## Ni7Si2Ge2 (P3m1): pressure required for a target lattice parameter c

For Ni7Si2Ge2 (P3m1), the aim is a lattice parameter c of 9.75 Å, within 0.01 Å, by adjusting the pressure. Each run is calculated with PBEsol in VASP. Runs could be performed at 0, 2, 4, 6 and 8 GPa and at no other settings.

The search starts at 6 GPa, which gives 9.67 Å. It is known that pressure usually shortens the lattice parameters. As the current value is too low, the next run uses 4 GPa and gives 9.71 Å. A linear estimate from the last two runs puts the target near 2.0 GPa. The closest setting available is 2 GPa, which gives 9.75 Å. This falls within the tolerance, which concludes the search.

All runs are collected in the table below, in chronological order.

<table>
<tr><th>pressure (GPa)</th><th>c (Å)</th></tr>
<tr><td>6</td><td>9.67</td></tr>
<tr><td>4</td><td>9.71</td></tr>
<tr><td>2</td><td>9.75</td></tr>
</table>